I looked for the biaxial strain in the (100) plane at which NiPd2MoGe2 (P-4m2) has a volume per atom of 14.44 Å³, within 0.01 Å³. The runs used PBEsol in GPAW. We can only run it at -2.4, -1.6, -0.8 and 0 %.

First I tried 0 %. The result was 14.55 Å³. The value so far is too high. We know that stretching a crystal usually gives it more volume. So I tried -0.8 % next. It gives 14.53 Å³.

The value moved the right way but didn't get there. So I pushed on to -2.4 %, which gave 14.43 Å³. This lies within the tolerance of the target. The search took three runs.